## Finding the biaxial strain in the (11-20) plane that gives Cr2Te3 (R-3) a chosen strain normal to the plane

We want the strain normal to the plane of Cr2Te3 (R-3) at −0.7 %, within 0.1 %. Calculations with PBEsol in the unnamed plane-wave code tell us which biaxial strain in the (11-20) plane achieves this. Runs are available at -1, -0.5, +0.5 and +1 % and at no other setting, so the answer must be one of these.

A first calculation at +0.5 % gives −0.4 %.

The value so far is too high. Since a crystal that is stretched in a plane usually gets thinner across it, we move to +1 %, which gives −0.7 %.

This is within the tolerance, so the search stops here.